## Finding the biaxial strain in the (001) plane that gives CaLi2GeO4 (I-42m) a wanted density

We want the density of CaLi2GeO4 (I-42m) to be 3.56 g/cm³, within 0.01 g/cm³, and vary the biaxial strain in the (001) plane to get there. The calculations use rigid-ion Morse in LAMMPS. Possible runs are restricted to the settings 0, +1.5, +3 and +4.5 %.

A first calculation at 0 % gives 3.58 g/cm³. So far the result is too high. From physics we know that stretching a crystal usually lowers its density. Following that, the next run is at +1.5 %, which gives 3.56 g/cm³. That is close enough to the target 3.56 g/cm³, and the search ends after two runs.